At which pressure does the Fermi velocity of Pd (fcc) reach 2.890 ×10⁵ m/s, within 0.020 ×10⁵ m/s? PBE calculations in VASP 6.6.1 are used to find out. Runs are restricted to 0, 5, 10 and 20 GPa, with no intermediate settings possible.

At 0 GPa, the first calculation yields 2.744 ×10⁵ m/s. At the end of the range, the first run fell short of the target. That leaves the settings on one side only. With 10 GPa, the result is 2.928 ×10⁵ m/s.

Between 0 GPa and 10 GPa the value crosses the target, so 5 GPa is chosen next. It gives 2.840 ×10⁵ m/s. No available setting reaches the target of 2.890 ×10⁵ m/s within the tolerance. The target lies between the results at the neighbouring settings 5 GPa and 10 GPa, but neither is close enough. The closest is 10 GPa, with 2.928 ×10⁵ m/s. A straight line between the two results reaches 2.890 ×10⁵ m/s at about 7.8 GPa.